At what share of In replaced by Ga does the mean nearest-neighbour distance of In4SbP3 (P-43m) reach 2.47 Å, within 0.01 Å? Calculations with LDA in the unnamed code answer this. The choice of setting is limited to 0, 25, 50, 75 and 100 %.

At 0 %, the result is 2.57 Å.

The value from the first run is too high. That run used an extreme setting, so every remaining setting lies on one side. We try 25 % next and get 2.47 Å.

At 25 % we have 2.47 Å, close enough to 2.47 Å. The search ends after two runs.